Which of the crystals of space group P6/mmm that contain tin has the wanted transverse speed of sound

The task is to find, among 12 crystals of space group P6/mmm that contain tin, one with a transverse speed of sound of 2.702 km/s, to within 0.030 km/s. Each candidate is calculated separately with PET-OMat-S in UPET 0.3.1. Before the search begins, the mean atomic mass is already available for every candidate, as shown below.

| candidate | mean atomic mass (u) |
|---|---|
| IrSn | 155.47 |
| LaOs3Sn2 | 157.84 |
| LaYCo6Sn4 | 88.02 |
| LaYRh6Sn4 | 110.01 |
| HfMn6Ge2Sn4 | 86.79 |
| LaFe3Sn2 | 90.64 |
| FeNiSn2 | 87.99 |
| LaCu3Sn2 | 94.49 |
| YRu3Sn2 | 104.92 |
| LaNi3Sn2 | 92.07 |
| LaRu3Sn2 | 113.26 |
| CoSn | 88.82 |

For crystals of space group P6/mmm that contain tin, previous results suggest a simple guide: where the mean atomic mass is higher, the transverse speed of sound is mostly lower. The candidates are picked with this in mind.

First calculated is LaNi3Sn2, and the result is 2.347 km/s. The result falls short, and the next choice is HfMn6Ge2Sn4, whose mean atomic mass of 86.79 u is lower. It yields 2.878 km/s. A straight line through the last two results puts the target at a mean atomic mass of about 88.54 u. Of the candidates left, CoSn comes nearest (88.82 u), and it gives 2.695 km/s. At 2.695 km/s, the value for CoSn is close enough to 2.702 km/s, so the search is complete after three runs.